## Mean nearest-neighbour distance of In2AsN (Pmn2_1) as a function of biaxial strain in the (001) plane

A target mean nearest-neighbour distance of 2.320 Å, with a tolerance of 0.001 Å, is set for In2AsN (Pmn2_1). The required biaxial strain in the (001) plane is located by calculations with PBE in Quantum ESPRESSO 7.5. Only the settings 0, +1.2, +2.4 and +3.6 % are available for runs.

The first run, at 0 %, gives 2.309 Å. The value obtained so far is too low. Since stretching a crystal usually moves its atoms apart, +2.4 % was run next, and 2.328 Å was obtained.

The last two runs, joined by a straight line, point to about +1.4 %. The nearest setting that can be used is +1.2 %, where 2.320 Å is found. With this, 2.320 Å is reached within the tolerance, and no further setting is tried.